Target: a work function of 3.124 eV within 0.070 eV. Candidates: 13 films with (100) faces that contain tin. Calculations: PBE, VASP, one at a time.

Earlier calculations give the following values of mean nearest-neighbour distance for the candidates.

```
candidate         crystal structure                     film  mean nearest-neighbour distance (Å)
La3Al2Ga3Sn(100)                  –  13 Å, Sn at the surface                                2.874
Cu3Sn(100)                     Pmmn                    8.7 Å                                2.639
NiCuAgSn(100)                Pmn2_1                    6.7 Å                                2.669
CuAg2Sn(100)                   Pmmn                    7.1 Å                                2.862
IrSnO4(100)                    Cmmm                   13.3 Å                                2.000
BaSn(100)                      Cmcm                    8.1 Å                                3.290
PdSn(100)                      Pnma                    6.2 Å                                2.677
In2SnBi3(100)                     –   9 Å, In at the surface                                3.156
AuSn2(100)                     Pbca                    3.5 Å                                2.734
LaCu2Sn2(100)                P4/nmm                    9.0 Å                                2.731
CuAgAu2Sn2(100)                Immm                    6.1 Å                                2.732
Ge2SnSb3(100)                     –   9 Å, Ge at the surface                                2.997
Si2SnC3(100)                   Imm2                    4.9 Å                                1.870
```

Among films with (100) faces that contain tin, a larger mean nearest-neighbour distance has mostly gone with a smaller work function in earlier results. The choice of candidate follows this trend.

1. For IrSnO4(100), the first candidate, the work function is 6.424 eV.
2. Since the last result is too high, the next candidate has a larger mean nearest-neighbour distance: BaSn(100), at 3.290 Å, giving 3.125 eV.

This meets the target of 3.124 eV, so the search ends with this crystal.